For GaAlN2 (P4/mmm), we look for the thickness of a film with (110) faces at which the mean nearest-neighbour distance comes to 2.034 Å, allowing 0.001 Å either way. We use PET-MAD-S 1.6 in UPET 0.3.1 for each calculation. The available settings are 4.1, 8.3, 12.4 and 16.6 Å, and runs can only be done at these values.

At 16.6 Å, the first calculation gives 2.047 Å.

Here is what we know so far: the first run used the end of the range, and its value is too high. The remaining settings all lie on one side of it. Trying 8.3 Å next, we get 2.034 Å. Good, that lies within the tolerance of the target value. The search ends here.